The question for AlBN2 (P3m1) is at which pressure its lattice parameter c reaches 4.59 Å, within 0.01 Å. We answer it with PET-OMat-S+D3(BJ) calculations in UPET. Runs exist for 0, 4, 8 and 16 GPa and for no other settings, so the question has to be answered on this grid.

The first run, at 0 GPa, gives 4.66 Å. Our current result is too high. We know from physics that pressure usually shortens the lattice parameters. This points to 8 GPa as the next setting, and the calculation gives 4.62 Å. A straight line through the last two runs reaches the target at about 14.0 GPa. The nearest setting available is 16 GPa, which gives 4.59 Å. This result is close enough to the target of 4.59 Å, and the search stops after three runs.